## Minimum direct gap among crystals of space group Fm-3m

For 9 crystals of space group Fm-3m, the minimum direct gap is calculated successively with GLLB-SC in GPAW until one is found with a value of 4.59 eV, within 0.30 eV. The atomic positions and cell shapes were taken from earlier relaxations carried out with PBE.

The table below gives the mean atomic mass, known in advance, for every candidate.

```
candidate   mean atomic mass (u)
Rb2PtBr6                    93.9
K2PtBr6                     83.6
K2NaAlF6                    24.2
Cs2InAgCl6                  70.1
Sr2HfTiO6                   49.8
Cs2PtBr6                   104.5
Cs2RbYCl6                   65.3
Cs2PbCl6                    76.2
Cs3Sb                      130.1
```

Prior results for crystals of space group Fm-3m suggest that the minimum direct gap is mostly smaller where the mean atomic mass is higher, and the search makes use of this relation.

1. The initial candidate, Cs2InAgCl6, gives a value of 2.53 eV.
2. Because this value is below the target, the next calculation concerns Sr2HfTiO6, whose mean atomic mass is lower, at 49.8 u. It returns 4.79 eV.

The value lies within the tolerance of the target, and the crystal sought has been identified after two runs.